Finding the uniaxial strain along z that gives Pt (fcc) a target energy above the undeformed crystal

The target is an energy above the undeformed crystal of 3.6 meV/atom (within 0.6 meV/atom) for Pt (fcc). Calculations with r2SCAN in the unnamed code locate the required uniaxial strain along z. We considered exclusively the values +0.5, +1, +1.5, +2, +2.5 and +3 %.

Initially, at +1 %, the value is 1.6 meV/atom. Because the energy rises as the crystal is deformed further, a result that is too low points to +2.5 % as the next setting. This run gives 9.4 meV/atom. The target lies between the results at +1 % and +2.5 %, so +2 % is tried next. It gives 6.1 meV/atom. The target lies between the results at +1 % and +2 %, so +1.5 % is next. It gives 3.5 meV/atom. This lies within the tolerance of the target, so the search ends after four runs.